We determine the share of Ta replaced by Nb at which the lattice parameter b of Ta2Se3 (P2_1/m) reaches 3.3696 Å, within 0.0003 Å, using PBEsol calculations in GPAW. Calculations are available only at 0, 25, 50, 75 and 100 %.

We begin at 0 %, which gives 3.3602 Å. At the extreme setting the first result was too low, which leaves settings on one side only. The next run, at 25 %, gave 3.3629 Å. The last step went the right way, yet not far enough. A further run at 50 % gives 3.3686 Å. The last step moved in the right direction but not far enough, so the next run is at 100 %, further on. It gives 3.3725 Å. Since the results at 50 % and 100 % bracket the target, we run at 75 %, between the two, and obtain 3.3694 Å. This result lies within the tolerance, which ends the search after five runs.

The table below lists every run described above, in chronological order.

\begin{tabular}{lr}
\hline
share replaced (\%) & b (Å) \\
\hline
0 & 3.3602 \\
25 & 3.3629 \\
50 & 3.3686 \\
100 & 3.3725 \\
75 & 3.3694 \\
\hline
\end{tabular}